## Dependence of the Fermi velocity of NbC (rock salt) on pressure

We searched for the pressure at which the Fermi velocity of NbC (rock salt) equals 8.267 ×10⁵ m/s to within 0.006 ×10⁵ m/s. All runs used WC as implemented in FLEUR. Structural relaxation was carried out earlier with a separate method, PBEsol. Calculations are available only at 0, 1.5, 3 and 4.5 GPa.

A first calculation at 0 GPa yielded 8.188 ×10⁵ m/s. The search began at an extreme setting. That run gave a value below the target. All remaining candidates therefore lie on one side. The next run, at 3 GPa, gives 8.251 ×10⁵ m/s.

Since the last step moved toward the target without reaching it, we went on to 4.5 GPa. This gave 8.281 ×10⁵ m/s. No available setting meets the tolerance. The results for 3 GPa and 4.5 GPa, two adjacent settings, lie on either side of 8.267 ×10⁵ m/s. The better of these is 4.5 GPa, giving 8.281 ×10⁵ m/s. Interpolating linearly between them, the target would be reached at about 3.8 GPa.

The following table summarizes every run in the sequence in which it was carried out.

```
pressure (GPa)	mean Fermi velocity (×10⁵ m/s)
0	8.188
3	8.251
4.5	8.281
```